This page records a search for the biaxial strain in the (0001) plane that gives MoP (WC type) a mean nearest-neighbour distance of 2.4863 Å, within 0.0020 Å. All runs were made with optB88-vdW in SIESTA. Runs can be performed at the following settings only: -2.4, -1.2, 0, +1.2 and +2.4 %.

The first run is made at +2.4 %, and 2.4962 Å is obtained. It is known that stretching a crystal usually moves its atoms apart. With the current value too high, the search was therefore moved to +1.2 %, which gave 2.4861 Å. The result lies close enough to the target, and no further runs are needed. In total, two runs were made.